## Matching a wanted electron affinity across films with (11-20) faces

Which of 14 films with (11-20) faces has an electron affinity of 4.39 eV, within 0.05 eV? We calculate the electron affinity for one candidate at a time, with LDA in GPAW. The geometries are those relaxed with PBEsol, not with the method used for the values. Earlier calculations give the band gap of each candidate. The table lists them.

<table>
<tr><th>candidate</th><th>crystal structure</th><th>film</th><th>band gap (eV)</th></tr>
<tr><td>Al2GaAs3(11-20)</td><td>P3m1</td><td>8.0 Å</td><td>1.05</td></tr>
<tr><td>GeTe(11-20)</td><td>R3m</td><td>8.3 Å</td><td>0.62</td></tr>
<tr><td>Al3B5Sb2N10(11-20)</td><td>–</td><td>7 Å, Sb at the surface</td><td>1.89</td></tr>
<tr><td>Cd2PI(11-20)</td><td>R3m</td><td>6.5 Å</td><td>1.50</td></tr>
<tr><td>TiSiC2(11-20)</td><td>P3m1</td><td>6.5 Å</td><td>0.78</td></tr>
<tr><td>In2CS(11-20)</td><td>R3m</td><td>5.7 Å</td><td>0.37</td></tr>
<tr><td>ZnCdTe2(11-20)</td><td>R3m</td><td>4.4 Å</td><td>2.28</td></tr>
<tr><td>MgCdTe2(11-20)</td><td>P3m1</td><td>9.1 Å</td><td>1.99</td></tr>
<tr><td>AlGaInP3(11-20)</td><td>P3m1</td><td>5.9 Å</td><td>0.50</td></tr>
<tr><td>BeGeAsP(11-20)</td><td>R3m</td><td>3.8 Å</td><td>1.14</td></tr>
<tr><td>Cd2HgTe2Se(11-20)</td><td>P3m1</td><td>6.7 Å</td><td>1.12</td></tr>
<tr><td>Mg2BrCl3(11-20)</td><td>P-6m2</td><td>10.8 Å</td><td>2.54</td></tr>
<tr><td>Mg5Si5Bi2As8(11-20)</td><td>–</td><td>10 Å, Bi at the surface</td><td>0.24</td></tr>
<tr><td>LiInTe2(11-20)</td><td>P3m1</td><td>4.5 Å</td><td>2.03</td></tr>
</table>

Earlier results for films with (11-20) faces show that those with a larger band gap mostly have a smaller electron affinity. We use this to guide the choice.

First we calculate Cd2HgTe2Se(11-20). We get 4.31 eV.

Too low. Al2GaAs3(11-20) has a smaller band gap, 1.05 eV. Its result is 4.27 eV.

Against expectation, Al2GaAs3(11-20) takes us further from the target. Other factors besides the band gap matter. We keep searching. We need a higher value, so we move to a smaller band gap. TiSiC2(11-20) has 0.78 eV and gives 3.75 eV.

The result for TiSiC2(11-20) moves away from the target. This goes against the rule of thumb. So the band gap is not all that counts. The search goes on. We need a higher value, so we move to a smaller band gap. Mg5Si5Bi2As8(11-20) has 0.24 eV and gives 4.40 eV.

This is the crystal we are looking for, so the search ends.